Matching a target maximum zone-centre phonon frequency without LO shift within a set of crystals that contain scandium

Among 11 crystals that contain scandium, one with a maximum zone-centre phonon frequency without LO shift of 612.0 cm⁻¹, within 20.0 cm⁻¹, was searched for by calculating candidates one by one with SevenNet-0 in SevenNet 0.13.0.

Values of the volume per atom from earlier calculations are available for all candidates and are collected in the table below.

| candidate | structure | volume per atom (Å³) |
|---|---|---|
| Y2ScClO4 | P4/mmm | 16.2 |
| ScAgO2 | R-3m | 14.2 |
| ScSb | rock salt | 25.8 |
| LaScAl2O6 | P-3m1 | 12.0 |
| ScAlCu2O4 | P312 | 11.6 |
| LaScCu2O4 | C2/m | 15.6 |
| ScAlIn2N4 | Cmmm | 11.7 |
| SrSc2HfO6 | R32 | 12.9 |
| YSc2InO6 | R32 | 12.8 |
| Sr2ScS3F | I4mm | 24.6 |
| LiSc2Ir | Heusler | 17.6 |

In earlier results for crystals that contain scandium, those with a larger volume per atom were mostly found to have a lower maximum zone-centre phonon frequency without LO shift, and the candidates were selected accordingly. We began with ScAlIn2N4, whose maximum zone-centre phonon frequency without LO shift comes out as 632.2 cm⁻¹. With the value above the target, we turned to LaScAl2O6, whose volume per atom is larger at 12.0 Å³, giving 829.1 cm⁻¹. For LaScAl2O6, the value departs from the target despite the rule of thumb, showing that the volume per atom is not all that matters. We proceeded with the search. Being too high, the value calls for a larger volume per atom. For LiSc2Ir, with 17.6 Å³, the result is 325.5 cm⁻¹. Following the linear estimate of about 14.4 Å³ for the volume per atom, the next candidate was ScAgO2 (14.2 Å³), which yields 625.8 cm⁻¹. Since its value matches the target of 612.0 cm⁻¹ within the tolerance, this crystal is the one that was looked for.